Using SevenNet 0.13.0 with SevenNet-l3i5, we calculate the density of 9 crystals that contain oxygen one at a time until one comes within 0.200 g/cm³ of 7.814 g/cm³. The mean atomic mass is already known for each candidate and is listed below.

| candidate | mean atomic mass (u) |
|---|---|
| CrIrO4 (Cmmm) | 51.4 |
| Mg3CoSi2O8 (Pmc2_1) | 22.6 |
| K3NaCr2O8 (P-3m1) | 26.6 |
| MgSnB2O6 (R-3) | 26.1 |
| CaAsO3 (Fm-3m) | 32.6 |
| Cd2Re2O7 (Fd-3m) | 64.5 |
| ScAlO3 (I4/mcm) | 24.0 |
| TaNbO5 (Cm) | 50.6 |
| SrAl2Ge2O8 (P-3) | 31.9 |

Among crystals that contain oxygen, earlier results indicate that the mean atomic mass and the density tend to rise together. This is used to guide the choice.

We begin with MgSnB2O6, whose density comes out as 4.347 g/cm³. That is too low, so we turn to a crystal with a higher mean atomic mass: CrIrO4, whose mean atomic mass is 51.4 u. It gives 7.937 g/cm³. That makes it the crystal the search was after, and it ends after two runs.